For Ti3NiSi4 (Pm), the strain along [001] under uniaxial stress was sought at which the mean nearest-neighbour distance equalled 2.4191 Å to within 0.0005 Å. All runs used MACE-MPA-0 in MACE 0.3.16. Only the settings -1.5, -0.75, 0, +0.75 and +1.5 % were available for runs.

Run one was done at 0 % and gave 2.4228 Å.

Too high. A further run at +1.5 % was made to establish the direction and returned 2.4178 Å.

With the target between the values at 0 % and +1.5 %, +0.75 % was chosen next, giving 2.4202 Å.

Although 2.4191 Å fell between the results for +0.75 % and +1.5 %, neither was within the tolerance, and these two settings were adjacent. The closest run was +0.75 %, which gave 2.4202 Å. By linear interpolation, the target corresponded to about +1.09 %.

All runs from the steps above were collected in the table below, earliest first.

| strain (%) | mean nearest-neighbour distance (Å) |
|---|---|
| 0 | 2.4228 |
| 1.5 | 2.4178 |
| 0.75 | 2.4202 |